Adjustment of biaxial strain in the (0001) plane for a prescribed density of LuAlO3 (R3c)

At which biaxial strain in the (0001) plane does the density of LuAlO3 (R3c) reach 8.101 g/cm³, within 0.010 g/cm³? This is determined by calculations with PET-MAD-S 1.6 in UPET. No settings other than -0.8, 0, +0.8 and +1.6 % were considered in the calculations.

The first run, at 0 %, gives 8.267 g/cm³. The next run used +0.8 %, which gave 8.185 g/cm³. This setting was chosen on the side indicated by physics, since stretching a crystal usually lowers its density and the preceding value was too high. A linear estimate through the last two results gives about +1.62 %. The closest available setting, +1.6 %, is used next and yields 8.099 g/cm³. This value lies within the tolerance, so the search was concluded after three runs.